Goal: find the pressure that brings the Fermi velocity of AlFe (CsCl type) to 3.33 ×10⁵ m/s, give or take 0.01 ×10⁵ m/s. Method: LDA, code: PySCF 2.15.1. We did not relax the structures again here. They come from an earlier relaxation with PBEsol. The setup allows runs at 0, 2.5, 5 and 7.5 GPa and at nothing in between.

Starting point: 0 GPa, which gives 3.22 ×10⁵ m/s. The first run sat at one end of the available range and came out too low, so only settings on one side remain. The next run uses 2.5 GPa and gives 3.28 ×10⁵ m/s. Drawing a straight line through the last two points puts the target near 4.6 GPa. So we go to 5 GPa, which gives 3.33 ×10⁵ m/s. This is within the tolerance, and the search is complete after three runs.